## Finding a wanted effective hole mass among crystals of space group P3m1

We search 12 crystals of space group P3m1 for an effective hole mass of 0.308 mₑ within 0.070 mₑ, computing one candidate at a time with PBE in SIESTA 5.4.2. The crystal structures were relaxed with PBEsol before these calculations. The table below lists the band gap of each candidate, taken from earlier calculations.

```json
[
  {"candidate": "ZnCd7Te8", "band gap (eV)": 0.952},
  {"candidate": "TiSi4C5", "band gap (eV)": 1.075},
  {"candidate": "La2YAlO6", "band gap (eV)": 2.750},
  {"candidate": "MgZn5O6", "band gap (eV)": 1.230},
  {"candidate": "NaAg2IBr2", "band gap (eV)": 1.625},
  {"candidate": "LaScO3", "band gap (eV)": 3.575},
  {"candidate": "ZnBeCd4Te4Se2", "band gap (eV)": 0.524},
  {"candidate": "MgZnGe2O4", "band gap (eV)": 0.761},
  {"candidate": "Al4GaBN6", "band gap (eV)": 3.679},
  {"candidate": "ZrHfTiO6", "band gap (eV)": 1.942},
  {"candidate": "HfSi4C5", "band gap (eV)": 1.190},
  {"candidate": "MgZnCd2O4", "band gap (eV)": 0.428}
]
```

Past results for crystals of space group P3m1 guide the search. In these crystals a larger band gap mostly means a larger effective hole mass.

First you compute La2YAlO6 and get 3.810 mₑ.

That is too high, so the next candidate has a smaller band gap: MgZnCd2O4, with 0.428 eV. It gives 0.353 mₑ.

The value is close enough to 0.308 mₑ, so this crystal is the answer.